**Finding a crystal with a wanted minimum direct gap among crystals of three elements**

The question here is which of 9 crystals of three elements has a minimum direct gap of 4.6 eV, within 0.3 eV. We calculate the minimum direct gap one candidate at a time, with HSE06@PBE in GPAW 26.7.0. The geometries going into these calculations come from a prior relaxation with r2SCAN. To guide the choice, here is the known mean atomic mass of each candidate.

| candidate | structure | mean atomic mass (u) |
|---|---|---|
| AlInAs2 | P-4m2 | 73 |
| ZrGeO4 | P-4m2 | 38 |
| Ga2InP3 | P6_3mc | 58 |
| LaYO3 | P3m1 | 55 |
| LiAlO2 | I4_1/amd | 16 |
| NaBF4 | Cmcm | 18 |
| CdSe3C | R-3c | 72 |
| In6AsP5 | C222 | 77 |
| K2MgI4 | I4/mmm | 87 |

For crystals of three elements, earlier calculations suggest that as mean atomic mass rises, minimum direct gap tends to fall. The choice of the next candidate follows this trend.

1. To begin, we calculate Ga2InP3 and obtain 1.7 eV.
2. Too low, so we pick a candidate with a lower mean atomic mass. ZrGeO4 has 38 u and gives 2.6 eV.
3. We need to go up, so we try NaBF4, whose mean atomic mass of 18 u is lower. The calculation gives 10.8 eV.

This is where the search stops. Judging by the results and the guiding rule, a matching crystal would have a mean atomic mass somewhere between 18 u and 38 u. Among the candidates not yet tried, none lies there. The closest result so far is 2.6 eV, for ZrGeO4.